SnSe (single layer): lattice parameter b against share of Sn replaced by Pb

For SnSe (single layer), the lattice parameter b should be 4.294 Å, within 0.004 Å. Which share of Sn replaced by Pb gives this? PBEsol calculations in the unnamed plane-wave code are used to find out. The choice of setting is limited to 0, 25, 50, 75 and 100 %.

Start at 50 %. The result is 4.304 Å. Too high. One point cannot show the direction. We try 0 % and get 4.254 Å. One result at 0 % and one at 50 % lie on either side of the target. So we run at 25 %. The result is 4.282 Å. The search ends without a match. 4.294 Å falls between the results of the neighbouring settings 25 % and 50 %, but neither is within the tolerance. The closest is 50 %, at 4.304 Å. Interpolating in a straight line gives about 39 %.